# Screening of crystals of four elements by band gap

A band gap of 3.970 eV, within 0.100 eV, is the target of this search among 10 crystals of four elements. For each candidate, the band gap is obtained from a separate RPBE calculation in SIESTA 5.4.2. These calculations were performed on structures that had already been relaxed at the PBEsol level.

The following table gives the known mean atomic mass of every candidate.

\begin{tabular}{lr}
\hline
candidate & mean atomic mass (u) \\
\hline
BaLa3As3S (P-6m2) & 101.36 \\
Ba2TiSnO6 (P4/mmm) & 53.72 \\
HfCdSi2O7 (C2) & 41.73 \\
LaFe2BiO6 (R32) & 55.56 \\
Co3PtSnS2 (R-3m) & 79.24 \\
MnFe3Ni2Pt2 (Pmmm) & 91.25 \\
CaHfZnIr (F-43m) & 119.04 \\
ScGaBi2O6 (R3) & 62.86 \\
MnFe3Pd2Pt2 (Pmmm) & 103.18 \\
YAl2GaO6 (Pm) & 30.86 \\
\hline
\end{tabular}

For crystals of four elements, it is known from earlier results that a higher mean atomic mass is mostly accompanied by a smaller band gap. This trend is used to select the next candidate.

The first candidate is Co3PtSnS2, for which a band gap of 0.000 eV is obtained.

The last result falls short of the target. A candidate with a lower mean atomic mass is therefore calculated: HfCdSi2O7 (41.73 u), which yields 4.009 eV.

With this result inside the tolerance, the crystal is identified as the one sought, after two runs.